The task is to find which of 12 crystals of space group P4/mmm has a maximum zone-centre phonon frequency without LO shift of 711.26 cm⁻¹, within 30.00 cm⁻¹. The maximum zone-centre phonon frequency without LO shift is calculated with SCAN in VASP, one candidate at a time. Previous calculations provide the volume per atom for all candidates. They are shown in the table that follows.

\begin{tabular}{lr}
\hline
candidate & volume per atom (Å³) \\
\hline
AgAu2N & 19.27 \\
Pb2SeS & 27.69 \\
CaZrAl2O6 & 9.68 \\
YAlN2 & 12.05 \\
HfTa & 19.44 \\
TiAl & 16.04 \\
GaAlN2 & 8.81 \\
SrZrAl2O6 & 9.97 \\
TiGa & 15.37 \\
ScAlN2 & 10.03 \\
MgZrAl2O6 & 9.44 \\
Pb2TeS & 30.57 \\
\hline
\end{tabular}

The choice is guided by what earlier results show for crystals of space group P4/mmm: a larger volume per atom usually comes with a lower maximum zone-centre phonon frequency without LO shift. The search starts with ScAlN2. Its maximum zone-centre phonon frequency without LO shift is 660.64 cm⁻¹. The value falls short, so we pick GaAlN2, whose volume per atom is smaller at 8.81 Å³. It yields 697.01 cm⁻¹. The result meets the target of 711.26 cm⁻¹ within the tolerance, and this crystal is the one sought.